# Search for a target electron affinity among films with (010) faces

Which of 15 films with (010) faces comes to an electron affinity of 4.320 eV, within 0.100 eV, was determined through successive rSCAN calculations in VASP, one candidate per run. The underlying structures are those obtained from an earlier relaxation with r2SCAN. The table below lists the candidates together with their band gap, taken from earlier calculations.

| candidate | crystal structure | film | band gap (eV) |
|---|---|---|---|
| Al4CO4(010) | Cmc2_1 | 8.6 Å | 0.838 |
| Si3Sn(010) | Fmm2 | 9.6 Å, H-capped | 0.944 |
| Al4As3P(010) | Cm | 9.9 Å | 2.014 |
| Y2O3(010) | Pccn | 18.2 Å | 2.382 |
| Si2GeN4(010) | P2_1/m | 7.4 Å | 1.322 |
| Al2GaInSb4(010) | Cm | 11.0 Å | 0.816 |
| SrSnS2(010) | P2_1/c | 17.5 Å | 1.837 |
| K4HfCS6(010) | Imm2 | 5.7 Å | 2.175 |
| HfTiO4(010) | P2_12_12 | 5.1 Å | 3.300 |
| Si2SnN4(010) | P2_1/m | 7.6 Å | 0.291 |
| Sc2Ge2Te4Se(010) | Cm | 11.5 Å | 1.322 |
| In3SbP2(010) | Imm2 | 19.3 Å | 0.605 |
| HfSiO4(010) | Cmmm | 9.8 Å | 1.642 |
| KSb2(010) | C2/m | 8.4 Å | 0.446 |
| Al3Sb2As(010) | Imm2 | 19.1 Å | 0.893 |

For films with (010) faces, earlier calculations indicate that the electron affinity is mostly smaller where the band gap is larger. The search made use of this.

The search begins with Al2GaInSb4(010), which gives 4.145 eV. As the value is below the target, In3SbP2(010) is chosen next for its smaller band gap of 0.605 eV, and it gives 4.227 eV. In3SbP2(010) meets the target with 4.227 eV, after two runs.